### A target change in volume per atom among iron-doped crystals

Which of 10 iron-doped crystals comes to a change in volume per atom of −0.400 %, within 0.090 %, is found by calculating the candidates one after another with PET-OMat-S in UPET.

The table below gives the distance to the site's neighbours for each candidate, taken from earlier calculations.

```
candidate   crystal structure                      defect  mean distance to neighbours (Å)
ThAl8Pd4               I4/mmm  Fe-doped, cell of 26 atoms                           2.6221
Ti3V2Ge3             P6_3/mcm  Fe-doped, cell of 32 atoms                           2.5801
AlCuO2               P6_3/mmc  Fe-doped, cell of 32 atoms                           1.8964
HfO2                 P4_2/nmc  Fe-doped, cell of 48 atoms                           1.9272
Al3PN2                   P3m1  Fe-doped, cell of 36 atoms                           2.0899
NiPdSi2                Pmn2_1  Fe-doped, cell of 32 atoms                           2.5191
AlGaAsP                   R3m  Fe-doped, cell of 28 atoms                           2.3674
Ta2V3Mn                  R-3m  Fe-doped, cell of 24 atoms                           2.4732
In6SbAs2P3               P31m  Fe-doped, cell of 36 atoms                           2.4307
CaV2O5                   Pmmn  Fe-doped, cell of 32 atoms                           1.7913
```

Previous results for iron-doped crystals point to a pattern. Those with a larger distance to the site's neighbours tend to have a smaller change in volume per atom, and this pattern steers the search. First in line is Fe-doped Al3PN2, with a result of 0.061 %. The result is above the target. Turning to a crystal with a larger distance to the site's neighbours, we pick Fe-doped In6SbAs2P3 (2.4307 Å) and get −1.832 %. Since the value falls short, the search moves to Fe-doped AlGaAsP, whose distance to the site's neighbours of 2.3674 Å is smaller. It gives −0.590 %. So the search ends without finding the crystal it was looking for. Taken together, the earlier results and the search rule narrow the distance to the site's neighbours down to between 2.0899 Å and 2.3674 Å, a window that none of the remaining candidates enters. The nearest approach to the target of −0.400 % was made by Fe-doped AlGaAsP, with −0.590 %.